Question: which of 9 crystals that contain sulfur has a density of 5.95 g/cm³, within 0.10 g/cm³? We calculate the density with PBE+D3(BJ) in VASP, one candidate at a time.

The table lists the known mean atomic mass of each candidate.

| candidate | structure | mean atomic mass (u) |
|---|---|---|
| ReWMo2S8 | Pmm2 | 68.20 |
| GaHgSeS | P3m1 | 95.34 |
| PtSn3Se3S5 | Pm | 79.04 |
| VMoTe2S2 | P-6m2 | 77.70 |
| InBi3Se3S3 | R3m | 107.49 |
| Re4TeSe4S3 | Cm | 107.04 |
| MnGa2S4 | R3m | 46.09 |
| PtTeS | P6_3mc | 118.25 |
| TaVS4 | P-6m2 | 60.02 |

Earlier results on crystals that contain sulfur link the two properties. Where the mean atomic mass is higher, the density is mostly higher as well, and this guides which candidate to try. Starting with InBi3Se3S3, we get a density of 6.86 g/cm³. Since that is too high, we pick a crystal with a lower mean atomic mass, namely GaHgSeS at 95.34 u. It gives 5.96 g/cm³. This crystal meets the condition, and the search ends here.